**Matching a set band gap within a group of crystals that contain indium**

We search 8 crystals that contain indium for a band gap of 0.372 eV, within 0.040 eV. Each candidate needs its own calculation. These use B3LYP in PySCF 2.15.1. Before these calculations, all structures were relaxed with PBE.

We already have the mean atomic mass of each candidate. The table shows these values.

```
candidate   structure  mean atomic mass (u)
AlInSbAs          R3m                    85
GaInSb2         P-4m2                   107
In3AsP2          P3m1                    80
AlInBiAs          R3m                   106
AlInSbAs         Pmm2                    85
InSb         wurtzite                   118
AlIn3AsP3         R3m                    67
AlGaIn2As4         Pm                    78
```

Earlier data on crystals that contain indium help here. In these, the band gap is mostly smaller where the mean atomic mass is higher. This tells us which candidate to try.

GaInSb2 is calculated first. Its band gap is 0.000 eV. The last result is too low. We therefore try AlInBiAs, whose mean atomic mass of 106 u is lower. This gives 0.355 eV. This crystal meets the tolerance. The search ends after two runs.